Which of 11 crystals that contain lithium has an elastic constant C44 of 19.56 GPa, within 0.80 GPa? We calculate the elastic constant C44 for one candidate at a time with PBE+D3 in CP2K 2026.2.

The volume per atom of every candidate is already known from earlier calculations. The table below collects these values.

| candidate | volume per atom (Å³) |
|---|---|
| LiIn2AgSe4 (I-4) | 26.87 |
| SrLi4Se2I2 (P4/mmm) | 27.50 |
| LiIn2AgTe4 (I-4) | 33.13 |
| LiSbSe2 (R-3m) | 23.11 |
| LiSbS2 (R-3m) | 20.33 |
| LiBr (zinc blende) | 24.17 |
| BaLi2 (P6/mmm) | 37.79 |
| BaLi4Se2I2 (P4/mmm) | 29.55 |
| NaLiS (half-Heusler) | 19.14 |
| Li2CdCl4 (spinel) | 21.59 |
| Li3In (Fm-3m) | 17.77 |

For crystals that contain lithium, a larger volume per atom has mostly gone along with a lower elastic constant C44 in earlier results. That trend guides which candidate to try. The first candidate is LiSbS2, with an elastic constant C44 of 27.34 GPa. With the result above the target, we try LiIn2AgSe4, whose volume per atom of 26.87 Å³ is larger. Its result is 19.61 GPa. So this crystal is the one sought, found in two runs.